This section determines the pressure that gives CuPt (P4/mmm) a change in volume per atom of −2.8 %, within 0.2 %, from WC calculations in Quantum ESPRESSO. The available settings are limited to 3, 6, 9 and 12 GPa.

Our starting point is 12 GPa, with a result of −4.6 %.

Since the first run starts from the edge of the range and gives too low a value, the search can only move one way. The run with 9 GPa follows and gives −3.5 %.

A linear estimate from the last two runs places the target near 7.1 GPa. We run the closest available setting, 6 GPa, and obtain −2.4 %.

No setting meets the tolerance. The target of −2.8 % lies between the results for 6 GPa and 9 GPa, which are neighbouring settings, but neither result falls within the tolerance. The closer of the two is 6 GPa, with −2.4 %. A linear interpolation between the two results reaches the target at about 7.1 GPa.